The aim is a lattice parameter a of 3.1842 Å for ZrHfN2 (P-6m2), within 0.0010 Å, and the setting to vary is the share of N replaced by C. Each run is an r2SCAN calculation in VASP. Runs are possible at 0, 5.56, 12.5 and 25 %, and at no other settings.

To start, I take 5.56 % and get 3.1651 Å. The result lies below the target, and a second run is needed to find the direction. At 25 % it comes out at 3.1837 Å. That is within the tolerance, so I stop here.